Strain along [110] under uniaxial stress required for a target minimum direct gap in SnO2 (I4_1/amd)

We want to find the strain along [110] under uniaxial stress that brings the minimum direct gap of SnO2 (I4_1/amd) to 1.82 eV, within 0.01 eV. The minimum direct gap is calculated with PBEsol, using VASP. Calculations can be run only at the following settings: -3, -2, -1 and 0 %.

We start at 0 %, which gives 1.86 eV. The starting setting sat at the edge of what is available, and the value it produced is too high. That leaves only settings on one side. Running -1 % next gives 1.82 eV. That is within the accepted range of the target, so the search finishes here.